## Which of the crystals that contain aluminium has the wanted formation energy?

Task: which of 12 crystals that contain aluminium has a formation energy of -0.5464 eV/atom, within 0.0700 eV/atom? We calculate the formation energy with PBE in the unnamed plane-wave code, one candidate at a time. Earlier calculations provide one more number per candidate, the mean nearest-neighbour distance. See the table.

```
candidate          mean nearest-neighbour distance (Å)
ScAlGa2In4N8 (C2)                               2.0121
Al3AsP2 (P3m1)                                  2.4064
Al6Sb3As2P (Cm)                                 2.4999
Al4Ag3 (Amm2)                                   2.7248
AlCoAg2 (R-3m)                                  2.7796
AlGaIn2Se6 (R3)                                 2.6109
AlSn (R-3m)                                     3.1351
AlInP2 (R3m)                                    2.4280
Al2CoB6 (R-3m)                                  1.9294
AlCo4SiO8 (F-43m)                               1.8108
ScAlN2 (R-3m)                                   2.1269
TiAl2CoCu2 (Amm2)                               2.4891
```

This rule holds for crystals that contain aluminium in earlier results: if the mean nearest-neighbour distance is larger, the formation energy is mostly higher too. It guides the search. The first candidate is Al6Sb3As2P. The calculation gives -0.3015 eV/atom. Too high. We move to a smaller mean nearest-neighbour distance and choose Al3AsP2, whose mean nearest-neighbour distance is 2.4064 Å. The result is -0.5745 eV/atom. This matches the target of -0.5464 eV/atom. The search ends here.